The task is to find which of 8 crystals that contain selenium has a density of 7.825 g/cm³, within 0.070 g/cm³. The density is calculated for one candidate at a time with r2SCAN in VASP. Candidates and their known mean atomic masses:

```
candidate           mean atomic mass (u)
ZnSe (P4_2/mnm)                    72.18
TaNbSe5 (Pmm2)                     95.53
Cu2ZnSnSe4 (Amm2)                  78.38
Zn2SeS (Pm)                        60.45
HgSe (wurtzite)                   139.78
ZrPbSe3 (P6_3/mmc)                107.07
Mg2HgPbSe4 (P3m1)                  96.54
Cd4Te2SeS (Cm)                    101.98
```

For crystals that contain selenium, earlier results indicate that a higher mean atomic mass mostly goes with a higher density. The next candidate is chosen on this basis.

Starting with Cd4Te2SeS, the result is 5.460 g/cm³.

The result falls short of the target. The next candidate has a higher mean atomic mass: HgSe (139.78 u), which gives 7.807 g/cm³.

This crystal is the one sought, and the search ends.